Among 14 crystals that contain palladium, one with a Young's modulus of 77.1 GPa within 7.0 GPa is sought. Candidates are calculated one after another using PET-OMAD-S in UPET.

Earlier calculations give the volume per atom of each candidate, as listed in the following table.

| candidate | structure | volume per atom (Å³) |
|---|---|---|
| Pd3Pt5Si4Ge4 | Cm | 15.395 |
| PdPtSi | half-Heusler | 15.090 |
| Pd2PtSnTe4 | P-1 | 23.938 |
| Ta2Pd5Ir5 | P2/m | 14.651 |
| CaZrPd2Pb | Cmmm | 20.615 |
| PdPtSnBi | P3m1 | 21.105 |
| Pd2PtTe6 | R-3 | 23.872 |
| LiScPd2 | P4/mmm | 15.153 |
| Pd3Sn | Cu3Au type | 15.668 |
| PdSi | P2_13 | 13.914 |
| AuPd3 | Cu3Au type | 15.122 |
| ScInPd2 | Heusler | 17.026 |
| Pd3Ir | Cu3Au type | 14.312 |
| CaPd2P2 | I4/mmm | 16.278 |

For crystals that contain palladium, previous results show a lower Young's modulus in most cases where the volume per atom is larger. This relation directs the search.

The search begins with Pd3Sn, whose Young's modulus comes out as 169.4 GPa.

As the result exceeds the target, the next candidate has a larger volume per atom. This is CaZrPd2Pb, at 20.615 Å³, which gives 85.2 GPa.

Joining the two latest results by a straight line gives a volume per atom of roughly 21.091 Å³ for the target. Among those left, PdPtSnBi (21.105 Å³) is nearest, and its result is 88.8 GPa.

Contrary to the guide, the result for PdPtSnBi lies further from the target. The volume per atom alone does not decide the outcome, so the search proceeds. As the result exceeds the target, the next candidate has a larger volume per atom. This is Pd2PtTe6, at 23.872 Å³, which gives 81.2 GPa.

After four runs, the search ends with Pd2PtTe6, whose value of 81.2 GPa meets the target.